Sought among 16 films with (100) faces: an ionisation energy of 6.04 eV, within 0.20 eV. Candidates are calculated one at a time with PBEsol in GPAW. Each candidate's mean nearest-neighbour distance is already known from earlier calculations:

\begin{tabular}{lrrr}
\hline
candidate & crystal structure & film & mean nearest-neighbour distance (Å) \\
\hline
BaCu2S2(100) & I4/mmm & 7.7 Å & 2.418 \\
GeO2(100) & P4\_12\_12 & 7.4 Å & 1.765 \\
BaCdAsF(100) & P4/nmm & 6.6 Å & 2.593 \\
LiBeAs(100) & P4/nmm & 11.2 Å & 2.375 \\
BaSeS3(100) & P2\_1/m & 16.3 Å & 2.398 \\
MgHg2Te3(100) & I-4m2 & 9.2 Å & 2.762 \\
NbSi2BiO8(100) & I-4m2 & 3.4 Å & 1.720 \\
LiAlBr4(100) & Cmmm & 16.8 Å & 2.454 \\
TiO2(100) & P4\_2/mnm & 11.5 Å & 1.879 \\
RbC2N3(100) & Pbcm & 8.6 Å & 1.486 \\
Sr2HfTiO6(100) & I4/m & 11.2 Å & 2.046 \\
Pb5Te2Se3(100) & C2/m & 19.1 Å & 2.956 \\
PdSeS(100) & Pca2\_1 & 8.5 Å & 2.278 \\
AlGa4As5(100) & I-4 & 9.0 Å & 2.507 \\
Al3BiAs2(100) & I-4m2 & 4.2 Å & 2.460 \\
SnSiO4(100) & I-4 & 10.5 Å & 1.701 \\
\hline
\end{tabular}

The search is guided by earlier results for films with (100) faces: where the mean nearest-neighbour distance is larger, the ionisation energy is mostly lower.

Candidate 1 is Al3BiAs2(100), with an ionisation energy of 4.67 eV. Since the target is undershot, the next candidate is Sr2HfTiO6(100), whose mean nearest-neighbour distance is smaller at 2.046 Å, and it returns 6.24 eV. This crystal is the one looked for, and the search ends here.